Target: a work function of 4.21 eV, within 0.05 eV. Candidates: 11 films that contain phosphorus. Method: PBEsol in the unnamed code, one candidate per run.

The table lists the mean nearest-neighbour distance for each candidate, taken from earlier calculations.

```json
[
  {"candidate": "YP(001)", "crystal structure": "rock salt", "film": "16.8 Å", "mean nearest-neighbour distance (Å)": 2.773},
  {"candidate": "ZnP2(010)", "crystal structure": "Pna2_1", "film": "7.6 Å", "mean nearest-neighbour distance (Å)": 2.234},
  {"candidate": "AuPd2P(010)", "crystal structure": "–", "film": "7 Å, Au at the surface", "mean nearest-neighbour distance (Å)": 2.317},
  {"candidate": "NaMnP(100)", "crystal structure": "P4/nmm", "film": "7.4 Å", "mean nearest-neighbour distance (Å)": 2.472},
  {"candidate": "BaMn2P2(101)", "crystal structure": "–", "film": "11 Å, P at the surface", "mean nearest-neighbour distance (Å)": 2.421},
  {"candidate": "Cu2PS4(101)", "crystal structure": "I-42m", "film": "13.8 Å", "mean nearest-neighbour distance (Å)": 2.103},
  {"candidate": "MnCo2WP2(100)", "crystal structure": "Pmn2_1", "film": "7.1 Å", "mean nearest-neighbour distance (Å)": 2.247},
  {"candidate": "YRu2P2(100)", "crystal structure": "I4/mmm", "film": "8.0 Å", "mean nearest-neighbour distance (Å)": 2.419},
  {"candidate": "Nb4As3P(010)", "crystal structure": "Cm", "film": "8.5 Å", "mean nearest-neighbour distance (Å)": 2.507},
  {"candidate": "Mo3P2C(10-10)", "crystal structure": "R32", "film": "4.7 Å", "mean nearest-neighbour distance (Å)": 2.191},
  {"candidate": "FeP(100)", "crystal structure": "Pnma", "film": "5.1 Å", "mean nearest-neighbour distance (Å)": 2.216}
]
```

Among films that contain phosphorus, earlier results link a larger mean nearest-neighbour distance to a smaller work function in most cases. The search uses this.

The first candidate is Nb4As3P(010), with a work function of 4.48 eV. Since the result lies above the target, YP(001) comes next, with a larger mean nearest-neighbour distance of 2.773 Å. Its value is 4.19 eV. With this result, the crystal sought is found after two runs.